Task: find the biaxial strain in the (001) plane at which the mean nearest-neighbour distance of W3MoTe4Se4 (Pm) reached 2.6382 Å, within 0.0020 Å. Calculations were run with r2SCAN+D3(BJ) in VASP. Runs were possible only at -3, -1.5, 0, +1.5 and +3 %.

First run at 0 %: 2.6220 Å. The value so far was too low. Since stretching a crystal usually moves its atoms apart, the next run used +1.5 %, on the side this pointed to, and gave 2.6307 Å.

A linear estimate placed the target at about +2.8 %. The run was made at +3 % instead, as the nearest possible setting, and gave 2.6381 Å. That met the target within the tolerance. The search was closed after three runs.

All runs described above are listed below in the order they were made.

| strain (%) | mean nearest-neighbour distance (Å) |
|---|---|
| 0 | 2.6220 |
| 1.5 | 2.6307 |
| 3 | 2.6381 |